# Finding the thickness of a film with (11-20) faces that gives NiSe (R3m) its wanted mean nearest-neighbour distance

This search targets a mean nearest-neighbour distance of 2.336 Å, within 0.002 Å, for NiSe (R3m). The variable is the thickness of a film with (11-20) faces, and SevenNet-0 calculations in SevenNet supply each value. Runs are available at 4.9, 9.8, 14.8 and 19.7 Å and at no other settings.

Starting at 4.9 Å, we find 2.317 Å. With the first run at the edge of the range and its value too low, every remaining candidate lies on one side. The search turns to 9.8 Å and obtains 2.336 Å. With this result inside the tolerance, the search concludes.